## Elastic constant C11 screening of crystals that contain chlorine against a target value

Among 11 crystals that contain chlorine, one is sought whose elastic constant C11 equals 55.41 GPa to within 2.00 GPa. Calculations with SevenNet-0+D3(BJ) in SevenNet 0.13.0 are made for a single candidate at a time. Earlier calculations give the following values of volume per atom for the candidates.

| candidate | volume per atom (Å³) |
|---|---|
| Li3Cl2F (I4/mmm) | 13.88 |
| CdCl2 (CdI2 type) | 25.66 |
| MgCl2 (CdI2 type) | 22.50 |
| LuTlAsCl (R3m) | 27.41 |
| Sc2Br3Cl3 (R3) | 27.51 |
| BaLiCl3 (cubic perovskite) | 22.98 |
| Ca2NCl (P-3m1) | 18.77 |
| CuAgCl2 (P-4m2) | 22.14 |
| NbSbN2Cl2 (R3m) | 17.88 |
| ZnCl2 (P4_2/nmc) | 24.28 |
| Hg2ICl (I4mm) | 31.42 |

Previous results show a tendency, within crystals that contain chlorine, for a larger volume per atom to go with a lower elastic constant C11. This informs the order in which candidates are examined.

1. First to be calculated is Hg2ICl, with an elastic constant C11 of 15.76 GPa.
2. With the value below the target, a candidate with a smaller volume per atom is needed, and ZnCl2 (24.28 Å³) gives 54.14 GPa.

That matches the target of 55.41 GPa to within tolerance, so this crystal is the one sought, found after two runs.